Finding a target volume per atom among crystals that contain gallium

I looked for a crystal with a volume per atom of 21.30 Å³, within 0.80 Å³, among 10 crystals that contain gallium, working through them one at a time with PET-MAD-S 1.6 in UPET 0.3.1.

The mean atomic mass was known beforehand for all candidates, and I have listed it in the table below.

\begin{tabular}{lr}
\hline
candidate & mean atomic mass (u) \\
\hline
GaAlN2 (C2/m) & 31 \\
ScGa4In3N8 (P1) & 49 \\
AlGaCu (Fmmm) & 53 \\
AlGaIn4P6 (P3m1) & 62 \\
GaIn2Bi3 (Imm2) & 154 \\
Ga2O3 (Cc) & 37 \\
Al2Ga2B3As7 (I-4m2) & 54 \\
GaIn3O6 (R3) & 51 \\
AlGaInSb3 (P3m1) & 96 \\
Ga2AsP (F-43m) & 61 \\
\hline
\end{tabular}

Among crystals that contain gallium, a higher mean atomic mass has mostly gone with a larger volume per atom in earlier results, which helped decide which candidate to try. For Al2Ga2B3As7, the first one I calculated, the result was 18.66 Å³. Since the result was below the target, I moved to AlGaIn4P6, with a higher mean atomic mass of 62 u, and got 23.90 Å³. On a straight line through the previous two points the target falls at a mean atomic mass of about 58 u. Taking the nearest candidate left, Ga2AsP (61 u), gave 21.50 Å³. This is therefore the crystal the search was meant to find, reached after three runs.